Calculations with PBEsol in VASP 6.6.1 were used to establish the pressure at which Al2Cu (I4/mcm) attained a basal-plane thermal expansion coefficient at 300 K of 9.4 ×10⁻⁶/K, with a tolerance of 0.1 ×10⁻⁶/K. The grid of settings comprised 0, 1.5, 3 and 6 GPa only.

At 0 GPa, the initial calculation yielded 12.2 ×10⁻⁶/K. The starting run was made at the end of the available range, and its value was too high. Only settings on one side were left, and 1.5 GPa was tried next. It gave 11.4 ×10⁻⁶/K.

The straight line through the previous two runs crossed the target at about 5.3 GPa. At 6 GPa, the setting nearest to this, the value was 9.4 ×10⁻⁶/K. With this result inside the tolerance, the search ended.